On the biaxial strain in the (100) plane at which WMoS4 (C2/m) attains a set density

Target: a density of 6.56 g/cm³ for WMoS4 (C2/m), within 0.01 g/cm³, reached by adjusting the biaxial strain in the (100) plane. Each run is a PBE+D3(BJ) calculation in VASP. No settings other than -1, -0.5, 0, +0.5 and +1 % are available for runs.

First, 0 % is tried, giving 6.51 g/cm³.

The value so far is too low. Since stretching a crystal usually lowers its density, -0.5 % was run next. It gave 6.56 g/cm³.

This result lies within the tolerance, so no further runs are needed. Total: two runs.